Calculations with PBEsol in VASP are used to find, among 11 crystals of space group P4/mmm, one with a c-axis thermal expansion coefficient at 300 K of 9.32 ×10⁻⁶/K within 0.50 ×10⁻⁶/K. Each calculation treats a single candidate. The following table lists the candidates together with their shear modulus, taken from earlier calculations.

| candidate | shear modulus (GPa) |
|---|---|
| TaMo3 | 116.40 |
| GaAlN2 | 183.37 |
| HfTiCN | 199.62 |
| TaPt | 130.38 |
| Al2NiRu | 108.77 |
| SrAgO2 | 53.23 |
| TiVC2 | 212.72 |
| Ta3NbC4 | 215.33 |
| VPt | 157.86 |
| TiTa3C4 | 224.93 |
| Cd3SnTe4 | 24.15 |

Among crystals of space group P4/mmm, a higher shear modulus has mostly gone with a smaller c-axis thermal expansion coefficient at 300 K in earlier results, and the choice is made accordingly.

The first candidate is Ta3NbC4, whose c-axis thermal expansion coefficient at 300 K comes out as 4.13 ×10⁻⁶/K. Since the value is too low, the search moves to a lower shear modulus and takes GaAlN2 (183.37 GPa), which yields 9.13 ×10⁻⁶/K. This is the crystal that was looked for, and the search stops here.